### Searching among crystals of two elements for a particular mean nearest-neighbour distance

Among 9 crystals of two elements, I looked for a mean nearest-neighbour distance of 1.842 Å to within 0.030 Å, calculating one candidate at a time with r2SCAN in the unnamed code. Here is the mean atomic mass of each candidate, known in advance:

| candidate | mean atomic mass (u) |
|---|---|
| Al2Ni (P-62m) | 37.55 |
| CoSi (Pnma) | 43.51 |
| AlRu3 (Pm-3n) | 82.55 |
| GeO2 (Pbca) | 34.88 |
| SrO2 (Cmcm) | 39.87 |
| TaNb7 (I4/mmm) | 103.91 |
| ZnAl (R-3m) | 46.18 |
| Ba3P4 (Fdd2) | 76.56 |
| Gd2O3 (P-4m2) | 72.50 |

To pick the next candidate, I leaned on a pattern seen in earlier results for crystals of two elements: where the mean atomic mass is higher, the mean nearest-neighbour distance is mostly larger as well.

The first candidate is Gd2O3, and its mean nearest-neighbour distance comes out as 2.302 Å. The value is too high, so the next candidate has a lower mean atomic mass: SrO2, at 39.87 u, giving 1.831 Å. That meets the target of 1.842 Å, so this crystal is the one.